For Al3Ni9C (P4/mmm), the biaxial strain in the (001) plane is varied until the density reaches 7.054 g/cm³ within 0.010 g/cm³, with each run calculated by PBE in VASP. At settings other than -2.4, -1.2, 0, +1.2 and +2.4 %, no runs could be done.

A first run at 0 % results in 7.122 g/cm³. Up to this point the value was too high. It is known that stretching a crystal usually lowers its density, so the search moved to +1.2 % and obtained 7.058 g/cm³. The difference from the target is within the tolerance, and the search was complete after two runs.